For ZrZn2 (cubic Laves), the question is which strain along [001] under uniaxial stress gives a mean nearest-neighbour distance of 2.70 Å, within 0.01 Å. Calculations with r2SCAN, run in the unnamed plane-wave code, are used to answer it. The runs were limited to -3, -2, -1 and 0 %, and any answer has to be chosen from among these settings.

We begin at 0 %, where the calculation gives 2.74 Å. The value so far is too high. Since stretching a crystal usually moves its atoms apart, the next setting to try is −2 %, which gives 2.72 Å. The direction was right but the step too short. A run further on, at −3 %, gives 2.70 Å. This is within the tolerance, so the search ends here.